Target density for HfSnTe4 (I-4): scan of biaxial strain in the (001) plane

Which biaxial strain in the (001) plane gives HfSnTe4 (I-4) a density of 5.61 g/cm³ within 0.01 g/cm³? Runs with PBE in GPAW answer this. The available settings are limited to -2.4, -1.2, 0, +1.2 and +2.4 %.

At 0 %: 5.46 g/cm³. The result is too low, and stretching a crystal usually lowers its density. The search therefore continues with -2.4 %, giving 5.61 g/cm³. That matches 5.61 g/cm³ within tolerance, and the search stops here, after two runs.